At which pressure does the lattice parameter a of GeSiC2 (R3m) reach 3.130 Å, within 0.002 Å? This was determined by PBE+D3(BJ) calculations in CP2K. Results can be obtained at 0, 1.5, 3 and 4.5 GPa, but not at intermediate or further settings.

A first calculation at 0 GPa gives a value of 3.163 Å. The result up to this point is too high. Given that pressure usually shortens the lattice parameters, the setting 1.5 GPa is taken next, and it gives 3.147 Å. Fitting a straight line to the two most recent points suggests about 3.1 GPa. The closest setting that can be used is 3 GPa, where the result is 3.138 Å. A linear estimate from the last two results places the target near 4.3 GPa, so the next run is made at 4.5 GPa, yielding 3.130 Å. This result is close enough to the target, within the stated tolerance, and the search ends at this point.